Among 13 crystals that contain iridium, one is sought whose formation energy equals -0.2441 eV/atom to within 0.0600 eV/atom. Calculations with PBE in VASP are made for a single candidate at a time.

Each candidate's mean atomic mass is known beforehand and is given in the table below.

```
candidate           mean atomic mass (u)
IrRuGe2 (Pmc2_1)                     110
CoNiPdIrSi8 (R3m)                     53
IrWO4 (Cmmm)                          73
La2Pd3IrPb4 (P4mm)                   162
TaIr2RuO8 (Cmm2)                      66
PdIr (P-3m1)                         149
LuYIr6C4 (P6/mmm)                    122
HfNiIrSi2 (I-4m2)                     97
PdIrGe (P4/nmm)                      124
NiCu3Ir4 (P2)                        127
NiIr2RuSi8 (Cm)                       64
IrRu2 (I4/mcm)                       131
Ir2WMoO8 (Pmmm)                       66
```

For crystals that contain iridium, previous results indicate that the formation energy is mostly higher where the mean atomic mass is higher, and the search makes use of this.

Starting with IrWO4 gives a formation energy of -1.3599 eV/atom.

Since the result is below the target, IrRu2 is chosen next for its higher mean atomic mass of 131 u. Its result is 0.3969 eV/atom.

A straight line through the two most recent results gives an estimated mean atomic mass of 110 u for the target. IrRuGe2, whose mean atomic mass of 110 u is the nearest available, gives -0.2553 eV/atom.

With this the search is complete after three runs: this is the crystal required.